The question is at which pressure the lattice parameter c of Ba2TiSnO6 (P4/mmm) reaches 7.8999 Å, within 0.0080 Å. This is answered by calculations with rigid-ion Morse in LAMMPS 22 Jul 2025. Only a fixed set of settings can be used for the runs, namely 0, 3, 6, 9 and 12 GPa.

The initial run was done at 0 GPa and yields 8.0686 Å.

The value so far is too high. Since pressure usually shortens the lattice parameters, the next run uses 3 GPa, which gives 8.0220 Å.

The linear estimate based on the last two points is about 10.9 GPa. Since 12 GPa is the nearest setting that can be used, it was run next and yields 7.9022 Å.

The target is reached at 12 GPa, where 7.9022 Å is obtained. This took three runs.